The biaxial strain in its plane at which the electron affinity of PdTe2 (single layer) reaches 3.828 eV, within 0.010 eV, is determined from r2SCAN calculations performed with VASP. Only the settings -2, -1, 0, +1 and +2 % were accessible to the calculations.

At 0 %, a value of 3.862 eV is obtained.

The result is too high. Since a single run does not indicate which direction to take, a further calculation at +1 % is made, yielding 3.924 eV.

A linear estimate from the last two runs places the target near -0.5 %, so the closest available setting, -1 %, is used next and yields 3.826 eV.

This result is within the tolerance, so the search was concluded.